## W2Mo5 (C2/m): pressure needed for a given lattice parameter b

Target: a lattice parameter b of 4.412 Å (within 0.002 Å) for W2Mo5 (C2/m). The pressure is varied and each setting is calculated with PBEsol in VASP. The answer is limited to the computed settings, which are 0, 2.5, 5 and 7.5 GPa.

A first calculation at 0 GPa yields 4.435 Å.
The value so far is too high. Since pressure usually shortens the lattice parameters, the next run uses 2.5 GPa, which gives 4.423 Å.
A straight line through the last two runs reaches the target at about 4.8 GPa. The nearest available setting, 5 GPa, gives 4.412 Å.
This is within the tolerance of the target, and the search ends after three runs.

Below is a list of all runs, in the order in which they were made.

```
pressure (GPa),b (Å)
0,4.435
2.5,4.423
5,4.412
```